Worked exercise: setting the lattice parameter c of CaIrS2O (Cmcm) through the pressure

Using PBE in VASP, we searched for the pressure at which the lattice parameter c of CaIrS2O (Cmcm) equalled 7.995 Å within 0.009 Å. The available settings were 0, 2.5, 5, 7.5 and 10 GPa, and no calculations were made between or beyond them.

The search started with a run at 0 GPa, which gave 8.054 Å. At this stage the value was too high. It is known that pressure usually shortens the lattice parameters. The search therefore continued with 5 GPa, and the result was 7.953 Å. The linear estimate from the last two runs was about 2.9 GPa. The closest setting available was 2.5 GPa, and it gave 7.999 Å. With the result inside the tolerance around the target of 7.995 Å, the search finished after three runs.